Finding among crystals of space group P2_1 that contain germanium a crystal with a given Debye temperature

The aim is to find, among 16 crystals of space group P2_1 that contain germanium, a crystal with a Debye temperature of 406.8 K, accepted within 7.0 K. Each candidate is calculated separately with PET-OMat-S, using UPET.

For all candidates, the mean atomic mass is available before the search begins. The values are as follows.

| candidate | mean atomic mass (u) |
|---|---|
| Re2SiGe | 118 |
| Pd4Ge2SnPb | 112 |
| PdMoGe2 | 87 |
| Ir2SiGe | 121 |
| SiGe | 50 |
| Pt2SiGe | 123 |
| Ru2SiGe | 76 |
| FePdSiGe | 66 |
| CoIrGe2 | 99 |
| CoPtSiGe | 89 |
| IrRuSiGe | 99 |
| NiRuGe2 | 76 |
| PdIrGe2 | 111 |
| CoIrSiGe | 88 |
| CoMoGe2 | 75 |
| PdPtSiGe | 101 |

In earlier results for crystals of space group P2_1 that contain germanium, the Debye temperature mostly falls as the mean atomic mass rises, so that a higher mean atomic mass goes with a lower Debye temperature. The candidates are chosen accordingly. The search begins with IrRuSiGe, which gives 270.6 K. The last result falls short of the target, so SiGe is calculated next, with a lower mean atomic mass of 50 u. It gives 407.0 K. This crystal is the one that was looked for, so the search ends here.